Screening crystals that contain zirconium for a required mean nearest-neighbour distance

Using PBEsol in the unnamed plane-wave code, we calculate the mean nearest-neighbour distance of 10 crystals that contain zirconium one by one until we find a value within 0.0200 Å of 2.6291 Å.

The table below gives the known mean atomic mass of each candidate.

```
candidate,mean atomic mass (u)
Zr3WMo2N6 (P3m1),61.1
Zr3Sn (Fm-3m),98.1
ZrSi2 (Cmcm),49.1
ZrTiGe (P4/nmm),70.6
Zr2TaGe2 (P4/mbm),101.7
ZrNbN (P3m1),66.0
ZrHf2CN2 (P-3m1),81.4
ZrHfTiGeO8 (I-4),43.2
LaLu3Zr4O14 (R-3m),56.9
ZrMn6Sn6 (P6/mmm),87.2
```

Among crystals that contain zirconium, a higher mean atomic mass has mostly gone with a larger mean nearest-neighbour distance in earlier results, and this guides which candidate to try next.

The first candidate is ZrSi2, and its mean nearest-neighbour distance comes out at 2.5662 Å.

The result falls short, so we pick LaLu3Zr4O14, with a higher mean atomic mass of 56.9 u. Its result is 2.1229 Å.

With LaLu3Zr4O14, the value moved further from the target, which the rule of thumb did not predict. Mean atomic mass alone is not enough, so we keep searching. Since the value is too low, the next choice is ZrHf2CN2, whose mean atomic mass of 81.4 u is higher. It yields 2.2753 Å.

To bring the value up toward the target, we try a higher mean atomic mass. Zr2TaGe2, at 101.7 u, gives 2.6376 Å.

This crystal falls within the tolerance of the target, so the search ends with it.